Which of 15 crystals of three elements has a c-axis lattice thermal conductivity at 300 K of 68 W/(m K), give or take 1 W/(m K)? To answer this, we calculate the c-axis lattice thermal conductivity at 300 K of one candidate after another, using PBEsol in VASP. From earlier calculations we know the Debye temperature of each candidate, and these values are collected in the table that follows.

| candidate | structure | elastic Debye temperature (K) |
|---|---|---|
| In4AsP3 | P-4m2 | 278.8 |
| La2SO2 | P-3m1 | 372.7 |
| Sr2CaO3 | P-3m1 | 489.3 |
| ZnGeN2 | I-42d | 592.6 |
| NaInS2 | R-3m | 333.2 |
| ZnSnAs2 | P-4m2 | 270.0 |
| Ga2CdSe4 | I-4 | 220.3 |
| NaNbS2 | P6_3/mmc | 447.4 |
| ScBO3 | R-3c | 746.2 |
| Zr3Ge3N8 | R-3m | 519.3 |
| RbBiSe2 | R-3m | 191.2 |
| InBO3 | R-3c | 550.5 |
| ZnCd2Se3 | I-4m2 | 205.4 |
| SrZn2N2 | P-3m1 | 509.6 |
| CdGeAs2 | I-42d | 258.4 |

The choice of candidates is guided by earlier results for crystals of three elements, in which a higher Debye temperature mostly comes with a higher c-axis lattice thermal conductivity at 300 K. The first candidate is SrZn2N2, and the calculation gives 9 W/(m K). Since we are below the target, the next candidate should have a higher Debye temperature. We choose ZnGeN2, whose Debye temperature is 592.6 K, and get 69 W/(m K). This is the crystal we wanted, found after two runs.